The aim is to find the strain along [001] under uniaxial stress at which the minimum direct gap of Ba2HfO4 (I4/mmm) reaches 6.253 eV, within 0.010 eV. Calculations with GLLB-SC in GPAW answer this. The crystal structures had been relaxed with PBEsol before these calculations. Runs could be carried out at -3, -2, -1 and 0 % and at no other setting.

The search begins at 0 %, which gives 6.528 eV. The first run was made at an extreme setting. Its result was too high. This left only the settings on one side as candidates. The next choice was −1 %, which gave 6.442 eV.

A straight line through the last two runs reaches the target at about −3.2 %. The nearest available setting is −3 %, which gives 6.258 eV. The target was 6.253 eV, and this result lies within the tolerance. The search therefore ends.